The aim is to find the biaxial strain in the (001) plane at which Ca4Al6O13 (I-43m) has a volume per atom of 14.398 Å³, to within 0.020 Å³. The runs use PET-MAD-S 1.6 in UPET. We can only run the calculations at -3, -2, -1 and 0 %.

First setting: 0 %. Result: 14.804 Å³. Because stretching a crystal usually gives it more volume and the current value is too high, the next setting to try is -2 %. This yields 14.534 Å³.

From the last two runs, a linear estimate points to -3.0 %. Rounding to the nearest available setting, we run at -3 % and obtain 14.390 Å³. The result matches the target within the tolerance, so we stop here.